### SnPbP2 (R3m): finding the biaxial strain in the (0001) plane that gives the wanted band gap

We want the biaxial strain in the (0001) plane that brings the band gap of SnPbP2 (R3m) to 0.755 eV, give or take 0.020 eV. Calculations with r2SCAN+D3(BJ), run in VASP, are used to find it. Only 0, +1.5, +3 and +4.5 % are on offer as run settings.

The first run, at 0 %, gives 0.810 eV.

As the opening run used the end-most setting and the result was too high, the search can only go one way from here. +3 % gave 0.482 eV.

Between 0 % and +3 % the value passes the target, so +1.5 % is tried next. Result: 0.769 eV.

Inside the tolerance, so no further runs are needed. Three runs in all.

If one interpolates between the runs, the setting for exactly 0.755 eV comes out near +1.57 %.